## Finding the pressure that gives ZrAs (P6_3/mmc) the wanted lattice parameter c

Here's a search for the pressure at which ZrAs (P6_3/mmc) has a lattice parameter c of 12.719 Å (tolerance 0.020 Å). All runs are r2SCAN, done in VASP. Keep in mind that runs are only possible at 0, 4, 8 and 16 GPa, so the answer has to be one of those settings.

The first run, at 0 GPa, gives 12.897 Å. The value so far is too high. Since pressure usually shortens the lattice parameters, the next setting to try is 8 GPa, which gave 12.719 Å. This one is inside the tolerance, which ends the search.